The biaxial strain in the (110) plane at which SrF2 (fluorite) reaches a desired band gap

To find where the band gap of SrF2 (fluorite) comes to 6.79 eV, within 0.01 eV, we vary the biaxial strain in the (110) plane and calculate each setting with PBEsol in VASP. We can compute the crystal only at -1.5, -0.75, 0, +0.75 and +1.5 %.

At 0 %, the calculation returns 6.84 eV. We are above the target but cannot yet tell which way to move, so the next run uses +0.75 % and returns 6.79 eV. This one is within the tolerance, and the search finishes.